Screening of crystals of space group Fmmm for a target maximum zone-centre phonon frequency without LO shift

Among 11 crystals of space group Fmmm, the aim was to find one with a maximum zone-centre phonon frequency without LO shift of 243 cm⁻¹, within 6 cm⁻¹. Each candidate was calculated separately with PBE in the unnamed plane-wave code. For each candidate, the mean nearest-neighbour distance was known from earlier calculations. The values were as follows.

| candidate | mean nearest-neighbour distance (Å) |
|---|---|
| ZrNb2 | 2.81 |
| W5Mo2 | 2.75 |
| ZrTa2 | 2.84 |
| Nb2W3 | 2.76 |
| Rb2Bi3 | 3.39 |
| W2MoSi6 | 2.61 |
| Mn7FeNi8 | 2.51 |
| Ta2Mo3 | 2.73 |
| GeSn | 2.73 |
| TaW2 | 2.75 |
| Fe3Ni2 | 2.44 |

Earlier results for crystals of space group Fmmm showed that those with a larger mean nearest-neighbour distance mostly had a lower maximum zone-centre phonon frequency without LO shift, and this was used to guide the choice of candidates.

The first candidate was TaW2, with a calculated maximum zone-centre phonon frequency without LO shift of 188 cm⁻¹.

To bring the value up, a candidate with a smaller mean nearest-neighbour distance was needed. The choice was W2MoSi6, at 2.61 Å, and its result was 432 cm⁻¹.

This was too high, so a crystal with a larger mean nearest-neighbour distance was chosen next: Ta2Mo3, whose mean nearest-neighbour distance was 2.73 Å. It gave 245 cm⁻¹.

This crystal was therefore the one sought, found after three runs.